### Target density of TaNbBi2O8 (Pm): determination of the strain along [100] under uniaxial stress

Target: a density of 8.27 g/cm³ for TaNbBi2O8 (Pm), within 0.02 g/cm³, set by strain along [100] under uniaxial stress. Runs use PET-OMAD-S in UPET. Settings other than -3, -1.5, 0, +1.5 and +3 % are not available.

The first run, at 0 %, gives 8.16 g/cm³. The current value is too low. It is known that stretching a crystal usually lowers its density, so the search moves to -1.5 % and obtains 8.26 g/cm³. The result is within the tolerance, so the search stops here, after two runs.